## Finding the biaxial strain in the (100) plane that gives RuAs2 (Pnnm) a chosen minimum direct gap

We look for the biaxial strain in the (100) plane that brings the minimum direct gap of RuAs2 (Pnnm) to 1.012 eV within 0.020 eV, using GLLB-SC in GPAW 26.7.0. All structures were relaxed with PBEsol before these calculations. Runs are possible at -2.25, -1.5, -0.75 and 0 %, and at no other setting.

The search begins at -1.5 %, which gives 0.981 eV. That is too low, and one run does not show which way to go, so we try -2.25 %. It gives 0.881 eV. That moves away from the target, so the next run is at 0 %, in the opposite direction, and yields 1.142 eV. Between -1.5 % and 0 % the value crosses the target, so we pick -0.75 %. The result is 1.066 eV. The search ends without a match. Settings -1.5 % and -0.75 % lie next to each other and enclose the target 1.012 eV, yet both miss the tolerance. We report -1.5 % as the closest, at 0.981 eV, and estimate by linear interpolation that the target corresponds to about -1.23 %.

The following table collects the runs in the sequence in which they are carried out.

| strain (%) | minimum direct gap (eV) |
|---|---|
| -1.5 | 0.981 |
| -2.25 | 0.881 |
| 0 | 1.142 |
| -0.75 | 1.066 |